Setting shear strain between [0001] and [11-20] to obtain a target Drude plasma energy for Cd (hcp)

The question was which shear strain between [0001] and [11-20] gave Cd (hcp) a Drude plasma energy of 8.22 eV, within 0.01 eV. It was answered with calculations using PBEsol in the unnamed plane-wave code. Calculations could be carried out only at 0, +1.5, +3 and +4.5 %.

At 0 %, the first run gave 7.96 eV. A value that was too low came from the first run, which had used the setting at the end of the range. The search therefore continued with +3 % on the only side left, and this run gave 8.10 eV. From the last two runs, a linear estimate placed the target near +5.6 %. The nearest available setting, +4.5 %, gave 8.22 eV. This was within the tolerance of the target, and the search ended after three runs.